## Adjustment of the volume per atom of MgCd3Se4 (Amm2) by variation of strain along [100] under uniaxial stress

The target is a volume per atom of 27.94 Å³ ± 0.02 Å³ for MgCd3Se4 (Amm2). The strain along [100] under uniaxial stress is varied, and each setting is evaluated with MACE-MPA-0+D3(BJ) in MACE. Calculations are available only at -3, -1.5, 0, +1.5 and +3 %.

At 0 %, the first calculation yielded 28.19 Å³.

Because stretching a crystal usually gives it more volume, a result that is too high indicates on which side the next setting lies. −1.5 % was therefore run, giving 28.07 Å³.

From a straight line through the last two points, the target is expected at approximately −3.1 %, so the nearest available setting, −3 %, was used next, giving 27.93 Å³.

The required value of 27.94 Å³ is reproduced within the tolerance. No further settings were tried.